Finding the isotropic strain that gives CdS (wurtzite) the wanted width of the top valence band

The question is at which isotropic strain the width of the top valence band of CdS (wurtzite) reaches 1.99 eV, within 0.02 eV. We answer it with PBEsol calculations in the unnamed plane-wave code. The set of possible runs is limited to -3, -2.4, -1.8, -1.2, -0.6 and 0 %.

At 0 %, the first calculation comes out at 1.74 eV. So the opening run was at the edge of the range, and it gave too low a value. There is no room to go further out, which means every remaining candidate is on one side. We take -1.2 % next and get 1.86 eV. A straight line through the last two results hits the target at roughly -2.50 %. The nearest setting to that is -2.4 %, which gives 1.98 eV. That is within the tolerance, so the search ends here, after three runs.